**Tuning the maximum zone-centre phonon frequency without LO shift of NbSi2 (Cmcm) through the biaxial strain in the (001) plane**

I ask at which biaxial strain in the (001) plane the maximum zone-centre phonon frequency without LO shift of NbSi2 (Cmcm) reaches 426.5 cm⁻¹, within 1.0 cm⁻¹, and answer this with HSE06 calculations in the unnamed code. The settings available to me were -1.2, 0, +1.2 and +2.4 %, and I have no results in between.

I start at 0 % and obtain 446.1 cm⁻¹.
The value lies above the target. With only one point I cannot tell the direction, so I try +2.4 % next and obtain 427.1 cm⁻¹.
This is close enough to 426.5 cm⁻¹ to meet the tolerance, and I stopped there.